We asked at which strain along [001] under uniaxial stress the minimum optical phonon frequency of YNiSb (half-Heusler) reaches 155 cm⁻¹, to within 1 cm⁻¹, and answered this with PBEsol calculations in VASP 6.6.1. The setting can take only the values -1.5, 0, +1.5 and +3 %, and no other values were available for the calculations.

The search begins at +1.5 %, with a result of 164 cm⁻¹.

The value is above the target. Since one run alone cannot tell us which way to go, we tried +3 % next and obtained 155 cm⁻¹.

That result lies within the tolerance, so the search stops after two runs.